The question was what biaxial strain in the (0001) plane brings the volume per atom of LaAlO3 (R-3c) to 10.192 Å³, give or take 0.040 Å³. I searched for the answer with r2SCAN in the unnamed code. Of all the settings, only -4.5, -3, -1.5 and 0 % are open to me for runs.

I started at 0 % and got 10.905 Å³. The last result was too high, and since stretching a crystal usually gives it more volume, -3 % was the sensible next setting. That run gave 10.406 Å³. A linear estimate from the two latest runs gives about -4.3 %. The nearest available setting is -4.5 %, and there the result was 10.167 Å³. With 10.167 Å³ at -4.5 %, the target of 10.192 Å³ is met. Altogether that was three runs.